### Finding the biaxial strain in the (001) plane that gives Ba2ZnHgO4 (P4/mmm) the wanted density

At which biaxial strain in the (001) plane does the density of Ba2ZnHgO4 (P4/mmm) come to 6.29 g/cm³, within 0.02 g/cm³? We answer this with MACE-MPA-0 calculations in MACE 0.3.16. The settings we can compute are limited to -2, -1, 0, +1 and +2 %.

The starting point is 0 %, with a result of 6.47 g/cm³. So far the result is too high. We know that stretching a crystal usually lowers its density, and that points the search toward +2 %. The run with +2 % gave 6.29 g/cm³. With that, the result is within the tolerance and the search is done.